# Picking out one of the crystals that contain lanthanum by its volume per atom

Out of 10 crystals that contain lanthanum, which one has a volume per atom of 17.9 Å³, within 0.3 Å³? We calculate volume per atom one candidate at a time with PBE in VASP 6.6.1. We start from the mean atomic mass of each candidate, which is already known:

```json
[
  {"candidate": "LaRu2P2 (I4/mmm)", "mean atomic mass (u)": 80.6},
  {"candidate": "LaMgAg2 (Heusler)", "mean atomic mass (u)": 94.7},
  {"candidate": "La2NiGe3 (P6/mmm)", "mean atomic mass (u)": 92.4},
  {"candidate": "La2YS3 (Immm)", "mean atomic mass (u)": 77.2},
  {"candidate": "La2PbS4 (I-42d)", "mean atomic mass (u)": 87.6},
  {"candidate": "La4N2O3 (P-6m2)", "mean atomic mass (u)": 70.2},
  {"candidate": "LaIr2As2 (P4/nmm)", "mean atomic mass (u)": 134.6},
  {"candidate": "La2Co12As7 (P-6)", "mean atomic mass (u)": 71.9},
  {"candidate": "Cs2LaTa2O8 (P4/mmm)", "mean atomic mass (u)": 68.8},
  {"candidate": "LaAgPbSb (P4/nmm)", "mean atomic mass (u)": 143.9}
]
```

Here's a helpful pattern: among crystals that contain lanthanum, the mean atomic mass and the volume per atom tend to rise together. A higher mean atomic mass mostly means a larger volume per atom.

1. First up is LaAgPbSb: 27.6 Å³.
2. The value being too high, the search turns to LaRu2P2, which has a lower mean atomic mass (80.6 u). Its calculated value is 17.8 Å³.

So the search stops here: this crystal is the one, found after two runs.